Using PBE in VASP 6.6.1, we calculate the formation energy of 11 crystals that contain tantalum one by one until we find a formation energy of −0.4151 eV/atom within 0.0300 eV/atom.

The table lists the mean atomic mass of the candidates, which is known in advance.

```
candidate,structure,mean atomic mass (u)
Zr3Ti4TaSi8,Pmm2,54.42
Ti3Ta3Al2C4,P3m1,65.70
Zr4Ta2CN5,P3m1,67.40
TaNbSbAs,Imm2,117.63
TaNb3Ni2C,Fd-3m,84.15
Ta6Mn3Cr3C2,Imm2,102.18
ZrTa2Si4Ge2,C2,78.97
Ta3W3C4,P3m1,114.24
TiTa2NbV2C4,Pm,65.26
TaNiAs,Pnma,104.86
LaTaO4,P-4m2,63.98
```

For crystals that contain tantalum, earlier results suggest a simple rule: a higher mean atomic mass usually means a higher formation energy. We let this rule steer the search.

The first candidate is Zr4Ta2CN5, and its formation energy comes out as −1.0767 eV/atom. The result is below target, so ZrTa2Si4Ge2, with a higher mean atomic mass of 78.97 u, is next. It gives −0.4270 eV/atom. This is the crystal that meets the target of −0.4151 eV/atom, so the search is complete.